The question is which of 10 crystals of four elements has a mean nearest-neighbour distance of 2.45 Å, within 0.02 Å. We calculate the mean nearest-neighbour distance one candidate at a time with r2SCAN in the unnamed code.

The table gives the mean atomic mass of each candidate, which is known in advance.

```
candidate             mean atomic mass (u)
AlGaW2B2 (Amm2)                      81.00
BaTi2PbO6 (R3m)                      53.63
Al2InFe3Co6 (Immm)                   57.49
K2AlInTe4 (I-42m)                    91.30
InAgPBr (I2_12_12_1)                 83.39
ZrTiPb2O6 (Pmm2)                     64.95
ZnGaAsS (R3m)                        60.52
Al3Ga3AsN5 (P3m1)                    36.26
AlGaCdSe4 (I-4)                      75.00
Ga5SbAsP3 (R3m)                      63.82
```

Earlier results for crystals of four elements show that a higher mean atomic mass mostly goes with a larger mean nearest-neighbour distance. We use that to guide the choice.

For the first candidate, BaTi2PbO6, the mean nearest-neighbour distance is 2.02 Å. We fell short, so the next pick has a higher mean atomic mass. That is AlGaCdSe4, with 75.00 u, giving 2.44 Å. This is the crystal we were looking for, so the search stops after two runs.